**Adjustment of biaxial strain in the (001) plane to reach a target strain normal to the plane in SrCa6Cd (P4/mmm)**

The question considered here is the biaxial strain in the (001) plane at which SrCa6Cd (P4/mmm) attains a strain normal to the plane of 2.317 %, with a tolerance of 0.200 %. Calculations with PBEsol, carried out in GPAW 26.7.0, are used to answer it. Calculations are available only at -1.6, -0.8, +0.8 and +1.6 %.

The first run, at +0.8 %, gives -1.206 %.

So far the result is too low. It is known that a crystal that is stretched in a plane usually gets thinner across it. The search therefore moves to -1.6 %, and the result there is 2.386 %.

The result meets the target of 2.317 % within the tolerance, so the search stops after two runs.